Which of 12 crystals of space group Fm-3m that contain oxygen has a band gap of 0.48 eV, within 0.10 eV? Candidates are calculated one at a time with PBE in PySCF 2.15.1. The crystal structures had been relaxed with PBEsol before these calculations. The mean atomic mass of each candidate is already known and is listed below.

```json
[
  {"candidate": "SrCaSn2O6", "mean atomic mass (u)": 46.1},
  {"candidate": "Sr2HfTiO6", "mean atomic mass (u)": 49.8},
  {"candidate": "Ca2ZrTiO6", "mean atomic mass (u)": 31.5},
  {"candidate": "Ba2ZrTaO6", "mean atomic mass (u)": 64.3},
  {"candidate": "Ca2ZrSnO6", "mean atomic mass (u)": 38.6},
  {"candidate": "Ca2ZrHfO6", "mean atomic mass (u)": 44.6},
  {"candidate": "LuScAl2O6", "mean atomic mass (u)": 37.0},
  {"candidate": "SnAsO3", "mean atomic mass (u)": 48.3},
  {"candidate": "Ba2MnWO6", "mean atomic mass (u)": 60.9},
  {"candidate": "LuAl2BiO6", "mean atomic mass (u)": 53.4},
  {"candidate": "PbAsO3", "mean atomic mass (u)": 66.0},
  {"candidate": "SrCaTi2O6", "mean atomic mass (u)": 31.9}
]
```

The choice was guided by earlier results for crystals of space group Fm-3m that contain oxygen, in which a higher mean atomic mass mostly comes with a smaller band gap.

1. The first candidate is Ca2ZrTiO6, with a band gap of 2.48 eV.
2. The result is too high, so a crystal with a higher mean atomic mass is chosen next: Sr2HfTiO6, with 49.8 u. It gives 2.52 eV.
3. For Sr2HfTiO6, the result moved away from the target despite the rule of thumb. This indicates that mean atomic mass alone is not decisive. Because the result is too high, PbAsO3 is calculated next, as its mean atomic mass of 66.0 u is higher. It gives 0.50 eV.

With this result the search is complete: this crystal is the one required.